### Which of the crystals of space group P4/mmm has the wanted effective electron mass

The aim is to find, among 8 crystals of space group P4/mmm, one with an effective electron mass of 0.220 mₑ, within 0.010 mₑ. Candidates are calculated one at a time with LDA in VASP. Values of the band gap from earlier calculations are collected below for all candidates.

```
candidate   band gap (eV)
NaTaSO2               1.3
SrCaTi2O6             1.8
HfTiGe2O6             1.3
Li5InTeN2             0.5
SrCaZr2O6             3.3
BaSrHfSnO6            2.3
BaSn2PbO6             1.4
SrCaHf2O6             3.6
```

Guiding the choice here is a trend from earlier results for crystals of space group P4/mmm, in which a larger band gap mostly comes with a larger effective electron mass.

NaTaSO2 is the first candidate. Its effective electron mass is 0.257 mₑ.

Too high. Next comes Li5InTeN2, whose band gap is smaller at 0.5 eV, and it gives 0.223 mₑ.

This matches the target of 0.220 mₑ within the tolerance, and after two runs the crystal sought has been found.